Calculations with PBEsol in VASP are used to search 14 crystals of four elements. The target is a volume per atom of 14.7 Å³, with a tolerance of 0.6 Å³. One candidate is calculated at a time.

For every candidate, the mean atomic mass is already known. The table lists it.

```
candidate     structure  mean atomic mass (u)
Sc4AlIn2N7         I4mm                    38
Zn4Te2SeS          P3m1                    78
LaY2Sc3O9            Cm                    40
NbFePb2O6        P4/mmm                    66
Cd3Ag3AsP2          P-6                    89
Al8Co3Cu3Rh2       Pmm2                    49
GaCu2BiO4         P-3m1                    59
Ti2V2CN           I-4m2                    37
V2WMo2C5           R-3m                    54
Al8CuPtIr2         C222                    72
Al2GaBN4            I-4                    24
Mn2CuSe2S          P3m1                    61
Cu3SbTe3S            Cm                    91
MgCdCu2O4          P4mm                    41
```

The choice is guided by a trend. For crystals of four elements, those with a higher mean atomic mass mostly show a larger volume per atom.

1. A first calculation, for Mn2CuSe2S, gives a volume per atom of 16.5 Å³.
2. The value is too high. A lower mean atomic mass is called for, so V2WMo2C5 comes next (54 u). The result is 9.6 Å³.
3. On a linear estimate, the target corresponds to a mean atomic mass of about 59 u. The nearest remaining candidate is GaCu2BiO4, with a mean atomic mass of 59 u. It yields 13.6 Å³.

This search closes without a result after three runs. Its guiding rule and the values found so far point to a mean atomic mass above 59 u and below 61 u. No candidate left untried lies in that window. The best approach was 13.6 Å³, for GaCu2BiO4.